**The density of ZrHf2TiO8 (P-42m) as a function of biaxial strain in the (001) plane**

For ZrHf2TiO8 (P-42m), we seek the biaxial strain in the (001) plane at which the density comes to 7.828 g/cm³ within 0.020 g/cm³, using r2SCAN calculations in VASP. Calculations are available only at -2.4, -1.2, 0, +1.2 and +2.4 %, so the answer must be chosen from these settings.

At 0 %, the starting point, the result is 8.063 g/cm³. The value so far is too high. Since stretching a crystal usually lowers its density, the next run uses +2.4 %, which gives 7.816 g/cm³. This meets the target of 7.828 g/cm³ within the tolerance, and no further runs are needed. Interpolating between the calculated settings, 7.828 g/cm³ itself corresponds to roughly +2.28 %.